Let's search 11 crystals that contain oxygen for one whose density comes to 4.5 g/cm³, within 0.1 g/cm³, calculating one candidate at a time with PBE in the unnamed code.

Already known for each candidate is its mean atomic mass, shown below.

| candidate | structure | mean atomic mass (u) |
|---|---|---|
| Y2TaSbO8 | Cm | 50.7 |
| Ca4BiAsO | I4mm | 65.7 |
| Ti4SN4O | Cm | 29.6 |
| ScGaO3 | R-3c | 32.5 |
| HfWO5 | Pmm2 | 63.2 |
| YInSiGeO7 | P1 | 37.9 |
| RbYMo2O6 | P4/mmm | 46.2 |
| Ti2SnPbO6 | P4/mmm | 51.8 |
| V2MnNiO7 | C2 | 29.8 |
| ZnIn2SiO6 | P-6m2 | 41.9 |
| Zn2AlGaIn2O8 | R3m | 41.8 |

Going by earlier results for crystals that contain oxygen, those whose mean atomic mass is higher mostly have a density that is higher. That steers the next pick.

The first candidate is Y2TaSbO8, and it gives 6.3 g/cm³. That is too high, so a crystal with a lower mean atomic mass comes next: ScGaO3, with a mean atomic mass of 32.5 u. It gives 4.5 g/cm³. That matches 4.5 g/cm³, so the search ends here after two runs.